### Matching a required maximum zone-centre phonon frequency without LO shift within a set of crystals that contain yttrium

The task: among 12 crystals that contain yttrium, find one with a maximum zone-centre phonon frequency without LO shift of 585.7 cm⁻¹, give or take 30.0 cm⁻¹. Each candidate is calculated separately with MACE-MPA-0, using MACE.

The table below gives the mean atomic mass of each candidate, which is known beforehand.

| candidate | mean atomic mass (u) |
|---|---|
| LuYAl2O6 (Imm2) | 41.4 |
| YTlGe (Cmcm) | 122.0 |
| LaYScBiO6 (Pm) | 57.8 |
| YGa4N5 (C2/m) | 43.8 |
| YBiH2O4 (Pm) | 45.5 |
| YGaBN3 (P3m1) | 35.2 |
| YPtSn2 (P4/mmm) | 130.4 |
| Y2ScAlO6 (I4/m) | 34.6 |
| YInGeSe4 (I-4m2) | 84.6 |
| YBiTeO2 (I4mm) | 91.5 |
| LaYCr2O6 (R3) | 42.8 |
| YZr3 (Cu3Au type) | 90.6 |

Earlier results for crystals that contain yttrium show that those with a higher mean atomic mass mostly have a lower maximum zone-centre phonon frequency without LO shift. We use this to guide the choice. We start with YInGeSe4, which gives 178.9 cm⁻¹. Since the result is too low, LaYScBiO6 comes next. Its mean atomic mass of 57.8 u is lower. The calculation gives 582.9 cm⁻¹. That matches the target of 585.7 cm⁻¹, so the search ends with this crystal.